**Finding the biaxial strain in the (001) plane that gives GaB2N3 (Imm2) the wanted strain normal to the plane**

Problem: at which biaxial strain in the (001) plane does the strain normal to the plane of GaB2N3 (Imm2) reach 0.49 %, to within 0.10 %? We answer this with PET-OMAD-S calculations in UPET. Keep in mind that calculations are available only at -1.6, -0.8, +0.8 and +1.6 %, so the answer has to be one of these settings.

A first run at -1.6 % gives 1.03 %.

So far the result is too high. Recall that a crystal that is stretched in a plane usually gets thinner across it. Following that, we try +0.8 % next and obtain -0.54 %.

A straight line through the last two runs reaches the target at about -0.77 %. The nearest available setting is -0.8 %, which gives 0.52 %.

The target is met within the tolerance, and the search is complete.